Searching among crystals of space group Cm for a crystal with a chosen mean nearest-neighbour distance

The aim is to find which of 12 crystals of space group Cm has a mean nearest-neighbour distance of 2.399 Å, within 0.030 Å, calculating one candidate at a time with PBE in VASP. The table gives the known mean atomic mass of every candidate.

```
candidate       mean atomic mass (u)
Tl6SbPO6                       105.4
In5As4P                         90.5
Zn4TeSeS2                       66.5
Si6Ge2Sn3C                      56.8
Mg3ZnS4                         33.3
LuScAlGaO6                      41.3
SnC                             65.4
Y3ScO6                          40.8
Mg2Zn2HF7                       26.1
Zn3AlGa2In3O12                  42.8
BaSrTi2O6                       41.7
Mg2Cd3TeSe4                     82.9
```

Guiding the choice is a rule from earlier results for crystals of space group Cm: a higher mean atomic mass mostly comes with a larger mean nearest-neighbour distance.

1. A first calculation on In5As4P yields 2.642 Å.
2. Since the result is above the target, Zn4TeSeS2 is chosen next for its lower mean atomic mass of 66.5 u. Its result is 2.415 Å.

That matches 2.399 Å closely enough, so the search stops after two runs.